The aim is to find which of 12 crystals of space group P3m1 has an effective hole mass of 0.388 mₑ, to within 0.050 mₑ. The effective hole mass is calculated for one candidate at a time with PBEsol in SIESTA.

The candidates and their band gap, as obtained in earlier calculations, are tabulated below.

| candidate | band gap (eV) |
|---|---|
| Al2InAsP2 | 0.697 |
| MgZnTe2 | 1.720 |
| Zn3Hg3Se2S4 | 0.375 |
| ZnCd5SeS5 | 0.896 |
| MgCdHgTe3 | 0.545 |
| HgPb2S3 | 0.507 |
| Mg3HgTe2S2 | 0.621 |
| Zn2Pb2SeS3 | 0.614 |
| Si3CO8 | 5.099 |
| Mg2Zn2SeS3 | 1.927 |
| TiSi3O8 | 4.240 |
| MgZnCd2Se4 | 0.955 |

In earlier work on crystals of space group P3m1, those with a larger band gap were mostly found to have a larger effective hole mass. Candidates are picked with this in mind.

The first candidate is Mg3HgTe2S2, whose effective hole mass comes out at 0.259 mₑ.

The value falls short of the target, so the next candidate should have a larger band gap. MgZnCd2Se4, at 0.955 eV, gives 0.292 mₑ.

A straight line through the two most recent results gives an estimated band gap of 1.927 eV for the target. Mg2Zn2SeS3, whose band gap of 1.927 eV is the nearest available, gives 0.434 mₑ.

This crystal is therefore the one being looked for.